# Target electron affinity within a set of films that contain aluminium

Among 13 films that contain aluminium, one is sought whose electron affinity equals 3.41 eV to within 0.06 eV. Calculations with PBEsol+D3(BJ) in GPAW 26.7.0 are made for a single candidate at a time. The geometries used here are not relaxed with the same method as the properties. They come from an earlier relaxation with PBE.

The band gap of each candidate is known from earlier calculations and is listed below.

| candidate | crystal structure | film | band gap (eV) |
|---|---|---|---|
| Al3Ga2As3P2(100) | Imm2 | 8.0 Å | 1.167 |
| AlH3(11-20) | R-3c | 4.5 Å | 2.844 |
| AlP(11-20) | wurtzite | 11.7 Å | 1.784 |
| CaAl2Ge2(11-20) | P-3m1 | 8.4 Å | 0.360 |
| Al2SbAs(11-20) | R3m | 4.2 Å | 1.670 |
| Al2BN3(100) | Cmc2_1 | 13.4 Å | 2.987 |
| Al4GaP5(100) | I-4 | 8.7 Å | 0.671 |
| AlBAs2(11-20) | R3m | 13.0 Å | 0.210 |
| AlInAs2(11-20) | R3m | 8.4 Å | 1.203 |
| Al2CO(010) | Ima2 | 7.8 Å | 0.482 |
| GaAlN2(11-20) | P3m1 | 7.9 Å | 2.066 |
| Al2Ga3As3P2(100) | Imm2 | 6.0 Å | 0.373 |
| AlIn2As2P(010) | Cm | 4.2 Å | 1.825 |

For films that contain aluminium, previous results indicate that the electron affinity is mostly smaller where the band gap is larger, and the search makes use of this. First to be calculated is CaAl2Ge2(11-20), with an electron affinity of 3.52 eV. Since the result is above the target, Al2CO(010) is chosen next for its larger band gap of 0.482 eV. Its result is 3.74 eV. The rule of thumb fails for Al2CO(010), whose result lies further from the target, so the band gap cannot be all that matters. The search continues from here. With the value above the target, a candidate with a larger band gap is needed, and Al4GaP5(100) (0.671 eV) gives 4.92 eV. Contrary to expectation, Al4GaP5(100) takes the value further from the target, which shows that the band gap does not determine everything. The search goes on. With the value above the target, a candidate with a larger band gap is needed, and AlH3(11-20) (2.844 eV) gives 3.44 eV. This is the crystal that was sought, and the search ends here.